### Search for the strain along [001] under uniaxial stress at which Ir3Ge7 (Im-3m) reaches a given uniaxial stress

At which strain along [001] under uniaxial stress does the uniaxial stress of Ir3Ge7 (Im-3m) reach -1.13 GPa, within 0.20 GPa? Calculations with r2SCAN in GPAW 26.7.0 answer this. Calculations can be run at -1, -0.5, +0.5 and +1 % and at no other settings.

The search starts at +1 % with a result of 2.37 GPa.

The value is too high, and more stretching needs more tensile stress. The next setting is therefore +0.5 %, with a result of 1.20 GPa.

From a straight line through the last two results, the target lies near -0.50 %. At -0.5 %, the closest available setting, the result is -1.24 GPa.

This is within the tolerance, so the search ends.